Calculations with HSE06@PBE in GPAW 26.7.0 seek the biaxial strain in the (0001) plane at which the band gap of WMo3TeS7 (P3m1) equals 0.879 eV, within 0.008 eV. The geometries come from an earlier relaxation with PBE+D3(BJ). The possible settings are -2, -1, 0, +1 and +2 %. Values between them were not calculated.

The first run, at 0 %, gives 0.854 eV. This is too low. One run does not show which way to go. A second run is made at −1 %. It gives 0.875 eV. The result lies within the tolerance. No further runs were needed.